The band gap of CO2 (rutile) should come to 8.42 eV, within 0.01 eV. The pressure that achieves this is sought with HSE06+D3 in VASP. The available settings are 0, 2, 4 and 6 GPa, and nothing in between can be run.

The first run, at 0 GPa, gives 8.32 eV.

Run one took an extreme setting and fell short. Settings on one side are all that is left. Trying 2 GPa gives 8.42 eV.

Close enough to 8.42 eV. The search stops after two runs.